Finding the biaxial strain in the (0001) plane that gives TiMoS4 (P-6m2) a chosen in-plane stress

In this example we search for a value of the biaxial strain in the (0001) plane. At that value, the in-plane stress of TiMoS4 (P-6m2) should be -3.491 GPa, give or take 0.800 GPa. We use r2SCAN+D3(BJ) in VASP for every run. Only the following settings can be chosen for a run: -3, -1.5, +1.5 and +3 %.

Our starting point is +1.5 %. There the calculation gives 3.615 GPa. The current value is too high. Here the physics helps, since more stretching needs more tensile stress. The next setting is therefore -1.5 %. It gives -3.996 GPa. That is what we wanted. The target of -3.491 GPa is reached within the tolerance, and the search ends after two runs. One last step is an interpolation between the runs. By that estimate, exactly -3.491 GPa lies at about -1.30 %.